Identifying a crystal with the target band gap among crystals that contain nitrogen

Candidates from 15 crystals that contain nitrogen are calculated one by one with LDA in SIESTA until one has a band gap of 1.14 eV within 0.10 eV. Structural relaxation was carried out beforehand with PBE.

The table gives the known mean atomic mass of each candidate.

| candidate | mean atomic mass (u) |
|---|---|
| Sc2GaInN4 (Cmmm) | 41.3 |
| GaN (zinc blende) | 41.9 |
| ZrHfN2 (P4/nmm) | 74.4 |
| AlGa2N3 (Cmc2_1) | 34.7 |
| Al2GaN3 (P3m1) | 27.6 |
| ZrHf3N2 (Immm) | 109.1 |
| Ta4N5 (I4/m) | 88.2 |
| Zn4SiGe3N8 (P1) | 38.7 |
| Ta2NbN3 (Pmc2_1) | 82.8 |
| Sc2AlIn3N6 (Cm) | 45.4 |
| Ge3Sn3N8 (P-6) | 49.0 |
| Al2Ga3InN6 (P-4m2) | 38.5 |
| AlInB2N4 (R3m) | 27.4 |
| ScGaN2 (P4/mmm) | 35.7 |
| HfCr2N3 (I4/mmm) | 54.1 |

Earlier results for crystals that contain nitrogen show that those with a higher mean atomic mass mostly have a smaller band gap, which guides the choice.

First, Zn4SiGe3N8 is calculated, giving 2.04 eV. The value exceeds the target, so HfCr2N3, with a higher mean atomic mass of 54.1 u, comes next and gives 0.00 eV. A straight line through the last two results puts the target at a mean atomic mass of about 45.5 u. Of those left, Sc2AlIn3N6 (45.4 u) comes nearest and gives 1.10 eV. It is thus the crystal sought, identified after three runs.